The aim is to identify one of 11 crystals of three elements with a band gap of 1.0 eV, accurate to 0.2 eV, and RPBE calculations in SIESTA 5.4.2 are carried out candidate by candidate. All crystals were first relaxed at the r2SCAN level, and these structures were then used throughout. The table below gives the mean atomic mass of each candidate, which is known beforehand.

| candidate | structure | mean atomic mass (u) |
|---|---|---|
| LuVS4 | I4_1/amd | 59.0 |
| ScTaO4 | C2/c | 48.3 |
| SiGeO4 | C2 | 27.5 |
| Zr2SnC | P6_3/mmc | 78.3 |
| NbMo2N3 | P-6m2 | 54.5 |
| Si2GeSn | P3m1 | 61.9 |
| W3MoO12 | P4/mmm | 52.5 |
| TiSi3O8 | I-42d | 21.7 |
| In2SbAs | P3m1 | 106.6 |
| Ga2InN3 | C222 | 49.4 |
| In3Cu3Sn2 | P4mm | 96.6 |

For crystals of three elements, earlier results show that the mean atomic mass and the band gap mostly move in opposite directions, with a higher mean atomic mass usually coinciding with a smaller band gap, and the search made use of this.

1. LuVS4 is taken as the first candidate and yields 0.6 eV.
2. As the result falls short of the target, the search turns to a crystal with a lower mean atomic mass, namely W3MoO12 (52.5 u), and obtains 0.2 eV.
3. Against expectation, W3MoO12 takes the search further from the target, showing that the mean atomic mass does not account for everything. As the result falls short of the target, the search turns to a crystal with a lower mean atomic mass, namely ScTaO4 (48.3 u), and obtains 3.7 eV.
4. Too high a result leads next to Ga2InN3, whose mean atomic mass of 49.4 u is higher, and the calculation gives 1.0 eV.

The calculation for Ga2InN3 gives 1.0 eV, which meets the target, so four runs suffice.